We are looking for a crystal with a minimum direct gap of 2.89 eV, give or take 0.10 eV, among 11 crystals of space group Pm. Each candidate is calculated in turn with mBJ, using VASP. These runs used structures relaxed previously with PBEsol.

The mean atomic mass of every candidate is already known and is listed below.

| candidate | mean atomic mass (u) |
|---|---|
| Al3GaSb4 | 80 |
| Ge6Te2Se3S | 80 |
| ScAl2BN4 | 21 |
| ZnSnSe2 | 86 |
| Al3GaO6 | 25 |
| HfGe5N8 | 47 |
| Na2Sb2TeSe3 | 82 |
| Si2Ge3SnN8 | 36 |
| ScAlB2N4 | 19 |
| ZrHfTi2O8 | 41 |
| Al3BiO6 | 39 |

For crystals of space group Pm, earlier data show a smaller minimum direct gap mostly accompanying a higher mean atomic mass. That trend informs which candidate comes next.

First up is ScAlB2N4, which gives 3.49 eV. That is too high, so a crystal with a higher mean atomic mass is next: Al3GaO6, whose mean atomic mass is 25 u. It gives 5.12 eV. Al3GaO6 does not follow the rule of thumb: its result is further from the target. Mean atomic mass alone is not enough to guide the choice, and we go on. As the result is above the target, the next candidate should have a higher mean atomic mass. Al3GaSb4, at 80 u, comes out at 1.14 eV. As the result is below the target, the next candidate should have a lower mean atomic mass. HfGe5N8, at 47 u, comes out at 2.89 eV. That matches the target of 2.89 eV. Search closed after four runs.